# The share of Sb replaced by As at which AlGa2InSb4 (Pm) reaches the lattice parameter a I was after

Using revPBE+D3(BJ) in the unnamed plane-wave code, I looked for the share of Sb replaced by As at which the lattice parameter a of AlGa2InSb4 (Pm) equals 7.2391 Å to within 0.0300 Å. I could only run the calculations at 0, 25, 50, 75 and 100 %, so the answer has to come from those settings.

At 50 %, the result is 6.9787 Å. Since the value is too low and one run cannot show the direction, I added a run at 100 %. It gives 6.6975 Å. The linear estimate from the last two runs is about 4 %. The nearest setting I can use is 0 %, which gives 7.2307 Å. That is close enough to the target of 7.2391 Å, so the search ends after three runs.